The pressure is varied until the density of CdS (zinc blende) comes to 4.665 g/cm³, within 0.020 g/cm³. The runs use PBE in VASP. Runs can only be done at 0, 1, 2 and 4 GPa.

The first run, at 0 GPa, gives 4.598 g/cm³.
So far the result is too low. It is known that pressure raises the density. This points to 2 GPa as the next setting, which gives 4.756 g/cm³.
By a linear estimate from the last two runs, the target lies at about 0.8 GPa. The next run uses the nearest setting, 1 GPa, and gives 4.678 g/cm³.
That lies within the tolerance around the target of 4.665 g/cm³. The search stops here.